Which of 10 crystals that contain oxygen has a mean nearest-neighbour distance of 1.9590 Å, within 0.0300 Å? We calculate the mean nearest-neighbour distance for one candidate at a time, using PBE+U in SIESTA. We start from what is known. The following table lists the mean atomic mass of each candidate.

| candidate | structure | mean atomic mass (u) |
|---|---|---|
| SrCaZr2O6 | P4/mmm | 40.6 |
| ZrGe2S2O4 | P1 | 40.5 |
| Na2H2SO | Pm | 16.0 |
| SiCO4 | F-43m | 17.3 |
| Cu2O | Pn-3m | 47.7 |
| SrCaHf2O6 | P4/mmm | 58.1 |
| BaTiO3 | cubic perovskite | 46.6 |
| MgTiO3 | R3c | 24.0 |
| CdNiO2 | R-3m | 50.8 |
| MgGeO3 | R-3 | 29.0 |

In earlier results for crystals that contain oxygen, crystals with a higher mean atomic mass mostly show a larger mean nearest-neighbour distance. The choice of candidate follows this trend.

We start the search with SrCaHf2O6 and obtain 2.2275 Å.

The value is above the target. We therefore choose BaTiO3, which has a lower mean atomic mass of 46.6 u, and obtain 2.1899 Å.

We are above the target, so the next crystal should have a lower mean atomic mass. MgGeO3 fits, with 29.0 u, and gives 1.9386 Å.

This crystal meets the target of 1.9590 Å. The search took three runs.